We want to find the biaxial strain in the (001) plane that brings the mean nearest-neighbour distance of Ti2Ta4WC7 (Cm) to 2.1702 Å, give or take 0.0020 Å, using PBE in VASP. Runs can be done at -2.4, -1.6, -0.8 and 0 %, but not at any setting in between or beyond.

The search begins at 0 %, with a result of 2.1788 Å.
Physics helps here: stretching a crystal usually moves its atoms apart. As the current value is too high, we move to -0.8 %. The result is 2.1691 Å.
That meets the target of 2.1702 Å. The search is complete after two runs.